The goal is a band gap of 0.557 eV for W2Mo2Te5S3 (Pm), within 0.009 eV. We vary the strain along [100] under uniaxial stress and calculate each setting with LDA in VASP 6.6.1. All structures come from a prior relaxation with r2SCAN+D3(BJ). The workflow accepts only -1.5, -0.75, 0, +0.75 and +1.5 % as settings, so the answer has to come from this list.

We start at -0.75 % and get 0.725 eV.

The value is too high. With only one run we cannot tell the direction, so a second run at +0.75 % follows and gives 0.614 eV.

From the last two runs, a linear estimate gives about +1.52 %. The nearest setting we can use is +1.5 %, and it gives 0.561 eV.

That is close enough to the target of 0.557 eV, and the search ends.